### KBr (rock salt): the share of Br replaced by H that gives a chosen Debye temperature

Goal: the share of Br replaced by H at which the Debye temperature of KBr (rock salt) reaches 318.67 K, within 7.00 K. Calculations use PBEsol in VASP. Calculations can be done for 0, 25, 50, 75 and 100 % and for no other settings.

The search starts at 25 %, which gives 189.86 K. The value lies below the target. A second run at 75 % should show the direction. It gives 252.43 K. The change was in the right direction. A further step to 100 % gives 318.16 K. This is close enough. The search is complete after three runs.